We searched 10 crystals of space group Cmmm for a maximum zone-centre phonon frequency without LO shift of 282 cm⁻¹ (tolerance 20 cm⁻¹), calculating one candidate after another with MACE-MPA-0 in MACE 0.3.16.

The table gives the volume per atom of each candidate, taken from earlier calculations.

| candidate | volume per atom (Å³) |
|---|---|
| SrCa2Pd3O6 | 13.2 |
| HfTiC | 14.6 |
| Hf2Mo2CN | 14.2 |
| Sc2AlGa | 19.2 |
| Fe2NiPt | 12.9 |
| Zr2HfSiO8 | 11.7 |
| V3PbO8 | 11.3 |
| NbGaO4 | 11.4 |
| SiGeSn2O8 | 10.6 |
| TiW | 16.1 |

Among earlier results for crystals of space group Cmmm, those with a larger volume per atom mostly have a lower maximum zone-centre phonon frequency without LO shift, which guides the choice here. The search starts with SiGeSn2O8, giving 780 cm⁻¹. That is too high, so next is a crystal with a larger volume per atom: HfTiC, at 14.6 Å³. It gives 524 cm⁻¹. The last two results, taken on a straight line, point to a volume per atom near 18.4 Å³. Next is Sc2AlGa, closest at 19.2 Å³. It gives 290 cm⁻¹. At 290 cm⁻¹, Sc2AlGa meets the target, and the search needed three runs.